Using GPAW with PBE, we calculate the ionisation energy of 13 films that contain tellurium one at a time until one comes within 0.04 eV of 4.30 eV.

Earlier calculations give the mean nearest-neighbour distance of each candidate, as listed below.

| candidate | crystal structure | film | mean nearest-neighbour distance (Å) |
|---|---|---|---|
| ZnTe(110) | zinc blende | 15.3 Å | 2.6394 |
| NaBiTe2(11-20) | R-3m | 6.8 Å | 3.1263 |
| Li5Ga5Te8Se2(11-20) | – | 11 Å, Se at the surface | 2.5341 |
| SrTe2(001) | Pa-3 | 4.0 Å | 2.9752 |
| CdPbTe2(11-20) | R-3m | 6.7 Å | 2.9316 |
| CdHg2Te2S(11-20) | P3m1 | 4.5 Å | 2.6456 |
| Ga2Te3(010) | Cc | 19.3 Å | 2.6203 |
| LiInTe2(110) | I-42d | 11.5 Å | 2.7579 |
| AlAgTeSe(010) | Cc | 13.2 Å | 2.5399 |
| PtBiTe(001) | P2_13 | 6.8 Å | 2.7094 |
| SrTe(110) | rock salt | 9.5 Å | 3.2458 |
| PtTeSe(11-20) | P3m1 | 3.9 Å | 2.5217 |
| ZnCd4Te5(100) | Imm2 | 6.9 Å | 2.7444 |

Among films that contain tellurium, earlier results indicate that the mean nearest-neighbour distance and the ionisation energy tend to move in opposite directions. This is used to guide the choice.

The first candidate is Li5Ga5Te8Se2(11-20), with an ionisation energy of 5.22 eV.

With the result above the target, we try SrTe2(001), whose mean nearest-neighbour distance of 2.9752 Å is larger. Its result is 4.53 eV.

A straight line through the last two results puts the target at a mean nearest-neighbour distance of about 3.1222 Å. Of the remaining candidates, NaBiTe2(11-20) (3.1263 Å) comes closest, and it gives 4.50 eV.

Too high, so a larger mean nearest-neighbour distance is called for. The next choice is SrTe(110), at 3.2458 Å, and it yields 4.28 eV.

This is the crystal we were looking for, so the search stops here.